How to find the share of Ge replaced by Si that gives Ge3SnO8 (C2/m) a wanted formation energy

Using r2SCAN in GPAW, we calculate the formation energy of Ge3SnO8 (C2/m) at several settings of the share of Ge replaced by Si, looking for the one that gives −1.7908 eV/atom within 0.0300 eV/atom. Runs are available at 0, 33.3, 66.7 and 100 % and at no other settings.

Our starting point is 33.3 %, which gives −2.0204 eV/atom. The value is below the target, but a single run does not show the direction. A second run at 0 % gives −1.8064 eV/atom. That result is close enough to −1.7908 eV/atom, and we can stop.